To identify which of 11 crystals that contain carbon has a maximum zone-centre phonon frequency without LO shift of 1191.72 cm⁻¹ within 100.00 cm⁻¹, we calculate the candidates one at a time with HSE06+D3 in VASP.

The table below lists the mean nearest-neighbour distance of each candidate from earlier calculations.

```
candidate	structure	mean nearest-neighbour distance (Å)
CO	Pnma	1.13
CO2	Pbcn	1.16
Te2C	P4_2/mnm	1.90
CO2	P4_2/mnm	1.16
AuCN	P6mm	1.41
SeC	Pnma	1.66
H4CSN2	Pnma	1.14
CuCN	R3m	1.38
H4CN2O	P-42_1m	1.07
Au2C2SN2O	Pm	1.45
H3CF	P2_1/c	1.15
```

The choice follows a trend from earlier results for crystals that contain carbon: those with a larger mean nearest-neighbour distance mostly show a lower maximum zone-centre phonon frequency without LO shift.

A first calculation for Au2C2SN2O gives 2327.17 cm⁻¹. This is too high, so we turn to a crystal with a larger mean nearest-neighbour distance: Te2C, with 1.90 Å, gives 1137.80 cm⁻¹. The result identifies this crystal as the one sought.